We seek the biaxial strain in the (001) plane that brings the maximum zone-centre phonon frequency without LO shift of KMgF3 (cubic perovskite) to 451.4 cm⁻¹. The tolerance is 3.0 cm⁻¹. Calculations use PBE in VASP 6.6.1. Calculations are available only at 0, +1.2, +2.4 and +3.6 %.

The first run, at +2.4 %, gives 471.1 cm⁻¹. The result is too high. To find the direction, we run at +3.6 % and obtain 491.2 cm⁻¹.

The last two runs suggest, by a straight line, about +1.2 %. The closest setting we can use is +1.2 %. It yields 450.2 cm⁻¹. The tolerance is met, and the search ends here.